## Determination of the strain along [11-20] under uniaxial stress at which YAgGe (P-62m) attains a specified density

The task is to find the strain along [11-20] under uniaxial stress at which YAgGe (P-62m) has a density of 7.49 g/cm³, to within 0.01 g/cm³. The answer is sought through PBEsol calculations in VASP 6.6.1. Results can be obtained at -3, -2, -1 and 0 % and at no other setting.

The first calculation, at -3 %, yields 7.59 g/cm³. The last value was too high, and stretching a crystal usually lowers its density. Accordingly, -1 % is tried next and yields 7.52 g/cm³. From the last two runs, a linear estimate puts the target at about -0.1 %. At 0 %, the nearest setting to this, the result is 7.48 g/cm³. That result lies within the tolerance, and the search is complete.